The question is which strain along [100] under uniaxial stress brings the minimum direct gap of Ba2HfTiO6 (P4/mmm) to 2.460 eV, within 0.010 eV. Calculations with PBEsol in the unnamed code answer it. Runs are possible only at -3.6, -2.4, -1.2 and 0 %.

Run one is at -3.6 %. It gives 2.218 eV. The first setting lay at the edge of the range. The resulting value was too low. The search could only continue in one direction. It continued with -1.2 %. The value there is 2.395 eV. A straight line through the last two results points to roughly -0.3 %. The next run uses 0 %, the nearest setting. It yields 2.456 eV. This is within the tolerance. The search ends.